Among 8 sheets that contain germanium, we looked for a crystal with a band gap of 1.282 eV, within 0.100 eV. Each candidate was calculated separately with PBEsol in the unnamed code. The table below gives the mean nearest-neighbour distance for each candidate, taken from calculations made earlier.

| candidate | mean nearest-neighbour distance (Å) |
|---|---|
| GeTe | 2.697 |
| ZnGeSe3 | 2.513 |
| Ge2BrN | 2.160 |
| ZnGeSn2O4 | 2.007 |
| CdGeSe3 | 2.618 |
| TiGePTe2 | 2.645 |
| MgGeSn2O4 | 2.025 |
| HgGeSe3 | 2.632 |

Among sheets that contain germanium, earlier results indicated that the band gap was mostly smaller where the mean nearest-neighbour distance was larger. The search was guided by this.

We started with HgGeSe3, which gave 0.000 eV. The value fell short of the target, so the search turned to a crystal with a smaller mean nearest-neighbour distance, Ge2BrN at 2.160 Å. The result was 0.826 eV. With the result too low, we chose MgGeSn2O4, whose mean nearest-neighbour distance of 2.025 Å was smaller. Its calculation gave 2.497 eV. The search ended without a match. From the results so far and the rule that guided the search, the wanted crystal was expected to have a mean nearest-neighbour distance between 2.025 Å and 2.160 Å, but none of the untried candidates fell in that range. The closest result was that of Ge2BrN, at 0.826 eV.